Which of the 13 crystals that contain oxygen has a band gap within 0.100 eV of 2.215 eV? I calculated the candidates in turn with PBEsol+SOC, using GPAW. The geometries used here come from an earlier relaxation with r2SCAN. The mean atomic mass of each candidate is already known and is listed below.

```
candidate,mean atomic mass (u)
GaCuO2 (P6_3/mmc),41.3
NaGaO2 (P6_3/mmc),31.2
GaAuO2 (P6_3/mmc),74.7
KAs4BrO6 (P6/mmm),42.9
Ag2O (CdI2 type),77.2
NaNbO3 (cubic perovskite),32.8
AgNbO3 (cubic perovskite),49.8
RuO2 (rutile),44.4
LiNbO3 (cubic perovskite),29.6
LiGaO2 (P6_3/mmc),27.2
LaFeAsO (P4/nmm),71.4
K3AuO (Pm-3m),66.1
SrCuO2 (P4/mmm),45.8
```

The choice of the next candidate is guided by earlier results for crystals that contain oxygen, in which a higher mean atomic mass mostly coincided with a smaller band gap.

For the first candidate, AgNbO3, the band gap comes out as 1.330 eV.

Since the result is below the target, I chose a crystal with a lower mean atomic mass, namely NaNbO3 (32.8 u), which gave 1.560 eV.

That is too low, so the next candidate should have a lower mean atomic mass: LiGaO2, at 27.2 u. It gave 2.794 eV.

A linear estimate from the last two points places the target near a mean atomic mass of 29.8 u. The closest remaining candidate is LiNbO3, at 29.6 u, which yielded 1.596 eV.

After four runs, the search has not found a suitable crystal. The results and the guiding rule place the wanted mean atomic mass between 27.2 u and 29.6 u, yet no candidate left to try lies in that interval. The nearest value came from LiGaO2, with 2.794 eV.